Matching a set transverse speed of sound within a group of crystals that contain iron

The search looks among 8 crystals that contain iron for one with a transverse speed of sound of 2.442 km/s, within 0.040 km/s. Each candidate is calculated in turn with PET-OMat-S in UPET 0.3.1. The mean nearest-neighbour distance of every candidate is known from earlier calculations. It is listed in the following table.

| candidate | structure | mean nearest-neighbour distance (Å) |
|---|---|---|
| FeCoNiCu | Pmm2 | 2.4775 |
| FeCo6Pd | Pmm2 | 2.4666 |
| Fe2CoPd2 | I4mm | 2.5141 |
| Fe3Co4Ni2Sn3 | P-3m1 | 2.5700 |
| La2MnFeO6 | Fm-3m | 2.1215 |
| Mn5Fe4Co6Ni | Fmmm | 2.4712 |
| MnFeNi2 | P4/mmm | 2.5132 |
| MnFeW2 | P4/mmm | 2.6000 |

In crystals that contain iron, the mean nearest-neighbour distance and the transverse speed of sound mostly move in opposite directions, as earlier results show. Those with a larger mean nearest-neighbour distance thus tend to have a lower transverse speed of sound. This guided the search.

The search starts with MnFeW2. The result is 1.964 km/s. This is too low. A crystal with a smaller mean nearest-neighbour distance is next. This is FeCoNiCu, with a mean nearest-neighbour distance of 2.4775 Å. It gives 2.781 km/s. A straight line through the two latest results points to a mean nearest-neighbour distance near 2.5283 Å. Fe2CoPd2 has a mean nearest-neighbour distance of 2.5141 Å, the closest among those left. The result is 2.269 km/s. The last two results define a straight line. It reaches the target near a mean nearest-neighbour distance of 2.5017 Å. MnFeNi2, with 2.5132 Å, is closest. It yields 2.510 km/s. Of the values computed in four runs, the one for MnFeNi2 (2.510 km/s) came closest. By those results and the search rule, the wanted crystal should have a mean nearest-neighbour distance between 2.5132 Å and 2.5141 Å. No untried candidate falls there, so the search ends without a result.